Goal: find the biaxial strain in the (100) plane at which the volume per atom of Hf2GeO6 (C222) reaches 21.86 Å³, within 0.01 Å³. Calculated with PBEsol in SIESTA. Settings are limited to 0, +0.5, +1 and +1.5 %. Other values cannot be run.

First calculation at 0 % gives 21.73 Å³.

So far the value is too low. We know that stretching a crystal usually gives it more volume. That points to +1 %, which gives 21.86 Å³. Close enough to 21.86 Å³. Search done after two runs.